**Identifying, among crystals of three elements, a crystal with a specified degree of spin polarisation near the Fermi level**

Which of 10 crystals of three elements has a degree of spin polarisation near the Fermi level of 84 %, to within 2 %? To answer this, the degree of spin polarisation near the Fermi level is calculated with rVV10 in VASP 6.6.1 for one candidate at a time. These calculations start from structures that had already been relaxed with PBE.

Each candidate is listed below with its mean atomic mass, which does not need to be calculated.

```
candidate          mean atomic mass (u)
Mn2FeGe (Ama2)                    59.59
Zn2FePd (P4/mmm)                  73.26
Sr2Ni2O5 (P4/mmm)                 41.40
LaMnSi (P4/nmm)                   73.98
Co3Ni2Pd2 (R3m)                   72.43
Sr2Fe2O5 (P4/mmm)                 40.77
Fe4Co3Ni (I4/mmm)                 57.36
CoNiSn2 (Pmm2)                    88.76
Mn3Co3Pt2 (P4mm)                  91.47
Sr2Co2O5 (P4/mmm)                 41.46
```

For crystals of three elements, earlier results suggest that a higher mean atomic mass usually accompanies a lower degree of spin polarisation near the Fermi level, and the candidates are chosen with this in mind. The search begins with Mn2FeGe, whose degree of spin polarisation near the Fermi level is calculated to be 10 %. To raise the result, the search moves to a lower mean atomic mass, selecting Sr2Ni2O5 (41.40 u). The value obtained is 85 %. This identifies the crystal sought, and the search concludes after two runs.